Which of these 14 crystals that contain carbon has an effective electron mass of 0.990 mₑ, within 0.030 mₑ? I calculated the effective electron mass with r2SCAN in VASP 6.6.1, one candidate at a time.

I collected the band gap of the candidates from earlier calculations in this table:

| candidate | band gap (eV) |
|---|---|
| Zr3Si5C8 (P-4) | 0.669 |
| CsAuC2N2 (R-3) | 3.749 |
| Ca3CdC4O12 (P-1) | 4.793 |
| Si4GeSnC6 (Cm) | 1.281 |
| TiSi4C5 (Imm2) | 1.530 |
| Ca3MgC4N8 (R-3m) | 3.998 |
| Si5Ge2SnC4 (R3) | 0.822 |
| In4CO4 (Cmc2_1) | 1.457 |
| SrP2C (R-3m) | 1.173 |
| Si3SnC4 (P-43m) | 2.049 |
| Al4SeC2S (I-4) | 1.866 |
| HfSi2C3 (P6_3mc) | 1.265 |
| InSiCN (P3m1) | 1.930 |
| CO2 (C2/c) | 7.693 |

Earlier results for crystals that contain carbon show that those with a larger band gap mostly have a larger effective electron mass. I used this to guide the choice. First candidate: TiSi4C5, with 0.395 mₑ. That is too low, so next is a crystal with a larger band gap: Ca3CdC4O12, with 4.793 eV. It gives 1.003 mₑ. That is close enough to 0.990 mₑ, so the search ends with this crystal.